## Finding the thickness of a film with (100) faces at which ZrHfC (Pmn2_1) reaches a target work function

At which thickness of a film with (100) faces does the work function of ZrHfC (Pmn2_1) reach 3.408 eV, within 0.008 eV? This section answers the question with LDA calculations in the unnamed plane-wave code. Calculations are available only at 5, 6.6, 8.3 and 10 Å.

The first run, at 5 Å, gives 3.566 eV.

A value that is too high at the extreme setting of the range leaves only one direction open. The search continued with 8.3 Å and obtained 3.384 eV.

The target lies between the results at 5 Å and 8.3 Å, so the next run is made at 6.6 Å, which lies between them. It gives 3.404 eV.

This lies within the tolerance, and the search ends after three runs.

The table below lists all runs described above in the order in which they were carried out.

```
thickness (Å),work function (eV)
5,3.566
8.3,3.384
6.6,3.404
```